## Share of Na replaced by K as a means of adjusting the bulk modulus of NaH (rock salt)

The aim was to find the share of Na replaced by K that brings the bulk modulus of NaH (rock salt) to 16.2 GPa, within 0.5 GPa. The calculations used PBEsol in VASP 6.6.1. The calculations are limited to 0, 25, 50, 75 and 100 %.

A first calculation at 100 % yielded 14.8 GPa. At the end of the range, the first run fell short of the target. This leaves only settings on one side as candidates. We therefore turn to 50 %. It gives 18.1 GPa. Drawing a straight line through the last two results gives about 79 % for the target. The closest setting available, 75 %, gave 16.5 GPa. This lies within the tolerance of the target value. No further runs are needed.

The runs described in this section are listed below in the order of execution.

```
share replaced (%)  bulk modulus (GPa)
100                               14.8
50                                18.1
75                                16.5
```